I went looking among 9 crystals that contain hydrogen for one with a density of states near the Fermi level of 0.145 states/eV per atom (tolerance 0.010 states/eV per atom), running GPAW 26.7.0 with LDA on one candidate after another. Before these calculations I had relaxed the crystal structures with rev-vdW-DF2. The mean atomic mass is already known for every candidate, and I list it below.

```
candidate        mean atomic mass (u)
CdCuH2F2 (Cmmm)                 35.99
GeH4 (Pmma)                     15.33
SnPbSbH (Amm2)                 112.17
GePbH8 (Amm2)                   28.79
AuBiH4 (Cmmm)                   68.33
SnPbH8 (Amm2)                   33.40
CoSnH3 (Cmcm)                   36.13
CoPbH3 (Cmcm)                   53.83
CdHgH2F2 (Cmmm)                 58.84
```

I chose with one rule in mind: for crystals that contain hydrogen, earlier results show the mean atomic mass and the density of states near the Fermi level mostly rise together, so a higher mean atomic mass points to a higher density of states near the Fermi level.

For CoSnH3, my first calculation, I got 0.439 states/eV per atom. Too high. Next I took GeH4, whose mean atomic mass is lower (15.33 u), and got 0.144 states/eV per atom. That makes this the crystal I was after, matching 0.145 states/eV per atom closely enough.